# Adjusting pressure to reach a target volume per atom for CdCu2SnTe4 (I-42m)

Search over pressure for CdCu2SnTe4 (I-42m): the volume per atom should come to 29.113 Å³ within 0.050 Å³. Calculations: PBEsol, VASP 6.6.1. Only the settings 0, 0.5, 1 and 1.5 GPa are open for runs.

At 0 GPa the calculation gives 29.501 Å³. So far the result is too high. Because pressure lowers the volume per atom, the search moves to 1 GPa. The result there is 28.955 Å³.

On a straight line through the last two runs, the target falls at about 0.71 GPa. The run at 0.5 GPa, closest to that, gives 29.221 Å³. Result of the search: no suitable setting. The neighbouring settings 0.5 GPa and 1 GPa give results on either side of 29.113 Å³, both outside the tolerance. 0.5 GPa comes closest, with 29.221 Å³. On a straight line between the two results, 29.113 Å³ is reached at about 0.70 GPa.

The full set of runs follows, in order of execution.

<table>
<tr><th>pressure (GPa)</th><th>volume per atom (Å³)</th></tr>
<tr><td>0</td><td>29.501</td></tr>
<tr><td>1</td><td>28.955</td></tr>
<tr><td>0.5</td><td>29.221</td></tr>
</table>